### Effective electron mass across crystals that contain lithium: locating a match

Here 11 crystals that contain lithium are searched for an effective electron mass of 0.48 mₑ, within 0.02 mₑ. LDA runs in VASP 6.6.1 take them one after another. Known from earlier calculations, the minimum direct gap values of the candidates are as follows.

\begin{tabular}{lr}
\hline
candidate & minimum direct gap (eV) \\
\hline
Li2InCl5 (I4/m) & 2.78 \\
Li3AlGa2O6 (C2/m) & 5.00 \\
Na2Li2TeSe (P4mm) & 2.02 \\
Li8SnO6 (P6\_3cm) & 2.52 \\
CaLiBi (half-Heusler) & 1.71 \\
Li2ZrN2 (P-3m1) & 2.34 \\
Li2TeO3 (Cc) & 3.05 \\
CaLi6Cl8 (Fm-3m) & 5.97 \\
Li3Hg2SbO6 (C2/m) & 0.97 \\
Li2TiMoO6 (R-3) & 1.89 \\
Li2S (antifluorite) & 4.42 \\
\hline
\end{tabular}

In earlier results on crystals that contain lithium, minimum direct gaps and effective electron masses mostly rise together: a larger minimum direct gap, a larger effective electron mass. That guides the choice.

Li2TiMoO6 comes first, with an effective electron mass of 0.52 mₑ. Above target, so CaLiBi is chosen for its smaller minimum direct gap of 1.71 eV. It yields 0.49 mₑ. Done in two runs: this crystal is the one that was looked for.